**Screening films that contain gallium for a target ionisation energy**

We screen 12 films that contain gallium for an ionisation energy of 5.12 eV, within 0.06 eV, calculating one candidate after another with MS2 in GPAW. The crystal structures were relaxed beforehand with PBE.

Each candidate's band gap, as obtained in earlier calculations, is given in the table.

```
candidate        crystal structure    film  band gap (eV)
GaPO4(100)                     I-4   7.5 Å          3.328
GaAuTeS(11-20)                 R3m   8.5 Å          1.255
LiGaS2(110)                  I-42d  10.0 Å          3.168
GaAs(110)              zinc blende  10.2 Å          0.962
GaInAs2(11-20)                 R3m   4.2 Å          1.717
GaInSbAs(11-20)               P3m1   8.7 Å          1.137
Ga2AsP(100)                 Pmn2_1   4.0 Å          2.092
GaAlP2(11-20)                 P3m1   9.7 Å          1.996
CaGa2As2(11-20)               R-3m   4.0 Å          1.224
GaAlAs2(11-20)                 R3m   4.1 Å          1.986
AlGa2SbAs2(100)              I-4m2   4.2 Å          1.187
Al4GaAs2P3(100)               Imm2   7.9 Å          1.651
```

The choice is guided by earlier results for films that contain gallium: where the band gap is larger, the ionisation energy is mostly higher as well.

The first candidate is GaInAs2(11-20), with an ionisation energy of 5.35 eV. To lower the result, Al4GaAs2P3(100) is chosen for its smaller band gap of 1.651 eV. It gives 5.82 eV. The result for Al4GaAs2P3(100) moved away from the target, against the rule of thumb, so the band gap does not decide alone. The search continues. Since the value exceeds the target, GaInSbAs(11-20) follows, with a smaller band gap (1.137 eV) and a result of 5.05 eV. A linear estimate from the last two results gives a band gap of about 1.184 eV. The closest remaining candidate, AlGa2SbAs2(100) at 1.187 eV, yields 5.12 eV. With the target of 5.12 eV met within tolerance, this crystal ends the search. In total, four runs were made.